I ask at which biaxial strain in the (0001) plane the in-plane stress of AlB2PN2 (P3m1) reaches 6.17 GPa, within 0.70 GPa, and answer it with PBE calculations in SIESTA 5.4.2. For this question I am restricted to runs at -1.5, -0.75, +0.75 and +1.5 %.

Beginning with -0.75 %, I get -3.17 GPa. I next try +0.75 %, because the current value is too low and more stretching needs more tensile stress. The run gives 3.15 GPa. Drawing a straight line through the two latest results, I expect the target at roughly +1.47 %. The nearest setting I can use is +1.5 %. It gives 6.26 GPa. With this value inside the tolerance, the search is complete after three runs.

Below, in order of execution, are all the runs covered in this entry.

```
strain (%)  in-plane stress (GPa)
-0.75                       -3.17
0.75                         3.15
1.5                          6.26
```